We are looking among 10 crystals that contain sulfur for one with a band gap of 1.1 eV, give or take 0.1 eV. Candidates are calculated one by one with G0W0@PBE in ABINIT. We did not relax the structures in this step. That had already been done with PBE. Each candidate's mean atomic mass is known beforehand and is listed here.

```json
[
  {"candidate": "Y2SO2", "structure": "P-3m1", "mean atomic mass (u)": 48},
  {"candidate": "La2Se2S", "structure": "P-6m2", "mean atomic mass (u)": 94},
  {"candidate": "CaHfSO2", "structure": "P4/mmm", "mean atomic mass (u)": 57},
  {"candidate": "Cd2TeS", "structure": "P-4m2", "mean atomic mass (u)": 96},
  {"candidate": "BaS", "structure": "rock salt", "mean atomic mass (u)": 85},
  {"candidate": "BeCd2SeS2", "structure": "P3m1", "mean atomic mass (u)": 63},
  {"candidate": "Li2S", "structure": "antifluorite", "mean atomic mass (u)": 15},
  {"candidate": "LaBiS3", "structure": "P3m1", "mean atomic mass (u)": 89},
  {"candidate": "Na2H2SO", "structure": "Pm", "mean atomic mass (u)": 16},
  {"candidate": "Rb2S", "structure": "antifluorite", "mean atomic mass (u)": 68}
]
```

For crystals that contain sulfur, earlier results point to a trend: as the mean atomic mass goes up, the band gap mostly goes down. So a higher mean atomic mass suggests a smaller band gap, and we pick accordingly.

First up is Y2SO2, with a band gap of 4.8 eV. Since the value is too high, we try Cd2TeS, which has a higher mean atomic mass of 96 u. Result: 1.1 eV. So this is the one, and the search ends here.